# Selecting among crystals that contain barium by volume per atom

Using PBEsol in VASP 6.6.1, the volume per atom was computed candidate by candidate to find, among 11 crystals that contain barium, one at 29.4 Å³ within 1.0 Å³.

The following table contains the mean atomic mass of all candidates, which was known in advance.

| candidate | mean atomic mass (u) |
|---|---|
| BaBC7 (Amm2) | 25.80 |
| Ba3ZrRu2O9 (P4/mmm) | 56.62 |
| Ba4BiPSe (I4mm) | 124.03 |
| BaMg2Sb2 (P4/nmm) | 85.89 |
| BaSrBi (I4/mmm) | 144.64 |
| Ba6SbPN2 (P4/mmm) | 100.47 |
| Ba3SrSn4O8 (P1) | 68.90 |
| BaReO3 (P6_3/mmc) | 74.31 |
| BaSrMn2F12 (R-3m) | 35.18 |
| Ba3Y2S6 (I4/mmm) | 71.11 |
| BaSi2 (I4_1/amd) | 64.50 |

Candidates were chosen according to earlier findings for crystals that contain barium, in which a higher mean atomic mass mostly accompanied a larger volume per atom.

The first candidate was BaBC7, with a calculated volume per atom of 13.0 Å³. To raise the result, we selected BaReO3, whose mean atomic mass of 74.31 u was higher, and obtained 14.9 Å³. Since the value fell short of the target, the next candidate was chosen with a higher mean atomic mass. The calculation for Ba6SbPN2 (100.47 u) yielded 31.8 Å³. A linear estimate based on the last two results gave a mean atomic mass of about 96.75 u. The candidate BaMg2Sb2, with 85.89 u, was closest and resulted in 29.5 Å³. The result met the target of 29.4 Å³ within the tolerance, and this crystal was taken as the one sought.